## The Debye temperature of MgSe (rock salt) as a function of share of Se replaced by Te, and where it meets the target

For MgSe (rock salt), we look for the share of Se replaced by Te that brings the Debye temperature to 320 K, allowing a tolerance of 5 K. Each run is a calculation with HSE06 in the unnamed code. We should keep in mind that runs can only be made at the following settings: 0, 16.7, 66.7, 83.3 and 100 %.

We begin at 83.3 % and obtain 304 K. The result lies below the target, and one run alone does not tell us the direction. At 100 % we get 293 K. A linear estimate from the last two runs puts the target at roughly 59 %. The nearest setting is 66.7 %, which gives 317 K. This is within the tolerance, and the search is complete after three runs.